# A survey of crystals of space group P-4m2 in search of a wanted transverse speed of sound

To find a crystal among 12 crystals of space group P-4m2 whose transverse speed of sound is 3.27 km/s, within 0.07 km/s, we run PBEsol calculations in VASP for one candidate at a time. Earlier calculations provide the mean nearest-neighbour distance of each candidate, and we list these values here.

| candidate | mean nearest-neighbour distance (Å) |
|---|---|
| TlCuSe2 | 2.472 |
| Al2GaIn3Sb6 | 2.712 |
| YScNi2Bi2 | 2.710 |
| LiIn3Sb2Te2 | 2.775 |
| ZnBeSe2 | 2.295 |
| GePbC2 | 2.074 |
| MgZnTe2 | 2.680 |
| ScAl2Ga3N6 | 1.939 |
| MgZnS2 | 2.361 |
| Ca2CdSe2F2 | 2.466 |
| MgZnSe2 | 2.483 |
| Ga3InP4 | 2.384 |

Since earlier results for crystals of space group P-4m2 show that a larger mean nearest-neighbour distance mostly goes with a lower transverse speed of sound, this trend serves as a guide in the search.

A first calculation for MgZnSe2 yields a transverse speed of sound of 2.16 km/s. The result is too low. Following the rule of thumb, we pick GePbC2, which has a smaller mean nearest-neighbour distance of 2.074 Å, and obtain 3.30 km/s. This is the crystal that was sought, so the search ends here.